To find which of 12 crystals of space group P2 that contain oxygen reaches an effective electron mass of 2.298 mₑ to within 0.080 mₑ, candidates were calculated in turn using PBE as implemented in GPAW.

For each candidate, the band gap had already been calculated. These values are as follows.

```
candidate    band gap (eV)
SiGeSnO6               2.7
HfSi2SnO8              3.3
Zr2TiSi3O12            4.1
Si2GeSn3O12            2.0
HfSiSnO6               3.4
Y2TaNbO8               3.6
MgCdMo2O8              2.4
SiGe2PbO8              0.9
MgCdWMoO8              2.6
LuYTa2O8               4.1
Hf2SiPbO8              2.0
SiGe2SnO8              1.8
```

In earlier results for crystals of space group P2 that contain oxygen, the band gap and the effective electron mass mostly rise together, and this relation guided which candidate came next.

The initial candidate, SiGeSnO6, has a calculated effective electron mass of 0.476 mₑ. As the value is below the target, Zr2TiSi3O12 is chosen next for its larger band gap of 4.1 eV, and it gives 2.249 mₑ. Its result meets the target of 2.298 mₑ within the tolerance, which identifies it as the crystal sought.